The strain along [100] under uniaxial stress at which AlIn3N4 (Pm) attains a given uniaxial stress

The question is at which strain along [100] under uniaxial stress the uniaxial stress of AlIn3N4 (Pm) reaches -3.42 GPa, within 0.40 GPa. Calculations with PET-OMAD-S in UPET 0.3.1 provide the answer. Only the settings -2, -1, +1 and +2 % can be examined, as the runs are restricted to these values.

Starting at -2 %, the calculation gives -4.13 GPa. It is known that more stretching needs more tensile stress. As the result so far was too low, the search continued with -1 %, yielding -2.14 GPa. The search ended without a suitable setting. The target of -3.42 GPa lies between the results for the neighbouring settings -2 % and -1 %, but neither comes within the tolerance. The closer of the two is -2 %, with -4.13 GPa, and a straight line between the two results reaches the target at about -1.6 %.